**Finding the pressure that gives MnCoAs2 (Pmn2_1) a chosen density of states near the Fermi level**

Using SIESTA with LDA, we search for the pressure at which MnCoAs2 (Pmn2_1) reaches a density of states near the Fermi level of 0.782 states/eV per atom, within 0.006 states/eV per atom. The crystal structures were relaxed beforehand with PBE, a different method from the one used for these values. Calculations are available only at the following settings: 0, 4, 8, 12 and 16 GPa.

The first run, at 0 GPa, gives 0.890 states/eV per atom. Since the first run already sat at one end of the range of settings and its value was too high, the remaining candidates all lie on one side of it. Of these, 8 GPa comes next, and it gives 0.814 states/eV per atom. If we draw a straight line through the last two results, it meets the target near 11.4 GPa. We run at 12 GPa, the closest setting available, and obtain 0.792 states/eV per atom. The direction was right, but the step was too small. A run further on, at 16 GPa, gives 0.778 states/eV per atom. That is close enough to 0.782 states/eV per atom, and the search stops after four runs.

All the runs discussed so far appear in the table below, listed in the order they were done.

```
pressure (GPa)  DOS within 0.2 eV of the Fermi level (states/eV per atom)
0                                                                   0.890
8                                                                   0.814
12                                                                  0.792
16                                                                  0.778
```